Which biaxial strain in the (001) plane brings the mean nearest-neighbour distance of TiO2 (C2/m) to a set value?

You vary the biaxial strain in the (001) plane for TiO2 (C2/m) until its mean nearest-neighbour distance comes to 1.857 Å within 0.001 Å. The calculations run in SevenNet with SevenNet-0. Only the settings -3, -2, -1 and 0 % are available for runs.

Run one uses −3 % and returns 1.843 Å. The current value is too low. From physics we know that stretching a crystal usually moves its atoms apart, so −1 % is the sensible next choice. It yields 1.858 Å. This lies within the tolerance, so the search stops.